**Identification of a crystal with a given density among crystals of three elements**

This section searches 13 crystals of three elements for a density of 2.5 g/cm³ within 0.2 g/cm³, calculating one candidate at a time with LDA+U in SIESTA 5.4.2. The following table lists the candidates together with the mean atomic mass of each, already known.

<table>
<tr><th>candidate</th><th>structure</th><th>mean atomic mass (u)</th></tr>
<tr><td>HfGeO4</td><td>Cmmm</td><td>52.52</td></tr>
<tr><td>SnSiO4</td><td>P6_3mc</td><td>35.13</td></tr>
<tr><td>TiPb3O5</td><td>I4/mcm</td><td>83.27</td></tr>
<tr><td>HfTiO4</td><td>I-4m2</td><td>48.39</td></tr>
<tr><td>GeSnO4</td><td>Cmmm</td><td>42.56</td></tr>
<tr><td>TiWO5</td><td>I4mm</td><td>44.53</td></tr>
<tr><td>BaCu2O2</td><td>I4_1/amd</td><td>59.28</td></tr>
<tr><td>Sr2SnO4</td><td>Cmce</td><td>51.14</td></tr>
<tr><td>TiSiO4</td><td>F-43m</td><td>23.32</td></tr>
<tr><td>MgTiO3</td><td>R-3</td><td>24.03</td></tr>
<tr><td>TiSiO4</td><td>Pmmm</td><td>23.32</td></tr>
<tr><td>SiGeO4</td><td>P6_3mc</td><td>27.45</td></tr>
<tr><td>WMoO6</td><td>Pmm2</td><td>46.97</td></tr>
</table>

Earlier results for crystals of three elements show that those with a higher mean atomic mass mostly have a higher density. This guides the choice of the next candidate.

1. The first calculation, for TiWO5, yields a density of 4.3 g/cm³.
2. Too high a result calls for a lower mean atomic mass. The candidate SiGeO4, at 27.45 u, gives 2.4 g/cm³.

This is the crystal that was looked for, and the search stops here.